The aim here is to identify, among 13 crystals of space group Cmc2_1, a crystal whose minimum direct gap equals 0.43 eV within 0.10 eV. Candidates are calculated one after another with PBE in VASP 6.6.1.

Previous calculations supply the following values of the mean nearest-neighbour distance for the candidates.

```
candidate  mean nearest-neighbour distance (Å)
Cs2Se3                                    2.89
MgCd2O3                                   2.07
Si2P2O                                    1.90
Li4TiS3O                                  2.10
Li2GeO3                                   1.83
Li4SnS3O                                  2.16
Hf2N2O                                    1.99
Ga2InP3                                   2.41
Si5Sn                                     2.40
Zn2CdS3                                   2.39
Bi2SiO5                                   1.91
CdPb2As2                                  2.86
SiSb2O5                                   1.84
```

The choice is guided by a trend in earlier results for crystals of space group Cmc2_1: those with a larger mean nearest-neighbour distance mostly show a smaller minimum direct gap.

Li4SnS3O is calculated first and gives 1.75 eV. This result is too high, so a crystal with a larger mean nearest-neighbour distance is taken next: Ga2InP3, with a mean nearest-neighbour distance of 2.41 Å. It gives 1.03 eV. The result lies above the target. A candidate with a larger mean nearest-neighbour distance is therefore selected, namely CdPb2As2, at 2.86 Å, and its calculation yields 0.53 eV. This identifies the crystal sought, and the search concludes after three runs.